The aim is to find the biaxial strain in the (11-20) plane at which the volume per atom of TaP (WC type) reaches 15.41 Å³, within 0.02 Å³. This is determined by a series of PBEsol calculations in GPAW. Within this study, a crystal can be evaluated at -2.25, -1.5, -0.75 and 0 % only.

A first calculation is made at 0 % and returns 15.53 Å³. So far the value is too high. It is known that stretching a crystal usually gives it more volume. The search therefore moves to -0.75 %, and the result is 15.40 Å³.

This is within the tolerance around the target, and no further runs are needed. The search required two runs in total. Interpolating between the calculated points, the setting for exactly 15.41 Å³ is estimated at about -0.692 %.